The task is to find the uniaxial strain along y that brings the volume per atom of KMnBr3 (cubic perovskite) to 27.33 Å³, within 0.09 Å³. Each run is a calculation with PBEsol in the unnamed plane-wave code. The calculations are limited to the settings -5.92, -2.77, -1.45 and 0 %.

A first calculation at 0 % yields 29.02 Å³. The value so far is too high. We know that stretching a crystal usually gives it more volume. This tells us which side to search. The next setting is -2.77 %, and it gives 28.21 Å³.

We draw a straight line through the last two results. It meets the target near -5.8 %. We run at -5.92 %, the closest setting, and get 27.30 Å³. The result agrees with the target 27.33 Å³ within the tolerance. We stop after three runs.